Calculations with HSE06+D3(BJ)-ATM in the unnamed code are used to identify which of 11 crystals that contain selenium has a band gap of 1.42 eV, within 0.04 eV. The candidates are treated one at a time. The crystal structures used here had previously been relaxed with PBE+D3(BJ). For all candidates, the mean atomic mass is available beforehand. The values are as follows.

```
candidate    structure  mean atomic mass (u)
Ga12Te9SeS2       P31m                    89
GaIn3SeS3           Pm                    74
Sn4Se3S5            Pm                    73
WMoSe4            Pmmn                    99
Pt2TeSe2S         P3m1                   118
Al2SeS           P-3m1                    41
GaIn3Se3S           Pm                    85
Ga4Te3Se          P3m1                    93
Ga12Te9Se2S       P31m                    91
Sc3BiTe5Se          Cm                   106
Ga2SeS           P-3m1                    63
```

In earlier results for crystals that contain selenium, the mean atomic mass and the band gap mostly move in opposite directions: a higher mean atomic mass goes with a smaller band gap. This is used to select candidates. For Sc3BiTe5Se, the first candidate, the calculated band gap is 1.08 eV. With the value too low, Ga4Te3Se is chosen next for its lower mean atomic mass of 93 u. Its result is 0.89 eV. The value obtained for Ga4Te3Se departs from the target rather than approaching it. This shows that the mean atomic mass is not the only relevant factor, and further candidates are considered. With the value too low, Sn4Se3S5 is chosen next for its lower mean atomic mass of 73 u. Its result is 1.44 eV. Having reached the target after three runs, the search ends with this crystal.